The task is to find, among 8 crystals that contain indium, a crystal with a static permittivity of 43.80, within 2.00. Candidates are calculated one after another with PBE in the unnamed plane-wave code. The table below lists the band gap of every candidate, taken from earlier calculations.

```
candidate   structure  band gap (eV)
YGaInN3            Cc           1.63
Sc3Ga2InN6         R3           1.78
MgAlInS4         Imma           1.68
Sc4InN5          R-3m           0.50
Sc3InN4          Pmm2           1.40
ScAl2InN4          Pm           2.12
Sc3In2N5         R-3m           1.22
Sc4In3N7         C2/m           1.43
```

Earlier results for crystals that contain indium show that those with a larger band gap mostly have a lower static permittivity. This guides the choice of the next candidate. The calculation for Sc4InN5, the first candidate, yields 54.01. Since the value lies above the target, Sc3In2N5 follows, with its larger band gap of 1.22 eV. It yields 50.57. The result exceeds the target. The next candidate therefore has a larger band gap: Sc4In3N7 (1.43 eV), which gives 50.35. The value is above the target, which points to a larger band gap. Accordingly, YGaInN3 (band gap 1.63 eV) is calculated and gives 13.30. The rule guiding the search and the values computed so far both point to a band gap from 1.43 eV to 1.63 eV. Every candidate not yet tried lies outside this interval. The search therefore ends after four runs, with Sc4In3N7 closest at 50.35.